## Search for a target density among crystals that contain vanadium

Which of 8 crystals that contain vanadium has a density of 7.425 g/cm³, within 0.100 g/cm³? The density is calculated for one candidate at a time with PBE in GPAW.

The mean atomic mass of each candidate is already known:

| candidate | mean atomic mass (u) |
|---|---|
| Ti2NbVSi4 (Pmm2) | 44.0 |
| VNiSb (half-Heusler) | 77.1 |
| V3Sn (Pm-3n) | 67.9 |
| VSnO4 (I4_1md) | 38.9 |
| BiVO4 (C2/c) | 54.0 |
| TaV3C4 (P-6m2) | 47.7 |
| Ta2NbVGe2 (P3m1) | 108.5 |
| ZrV2Si6 (C222) | 40.2 |

Candidates are selected according to a trend among crystals that contain vanadium: earlier results show that a higher mean atomic mass mostly goes with a higher density. For BiVO4, the first candidate, the density comes out as 7.041 g/cm³. Since the value is too low, V3Sn follows, with its higher mean atomic mass of 67.9 u. The result is 7.364 g/cm³. This crystal is therefore the one sought, and the search ends.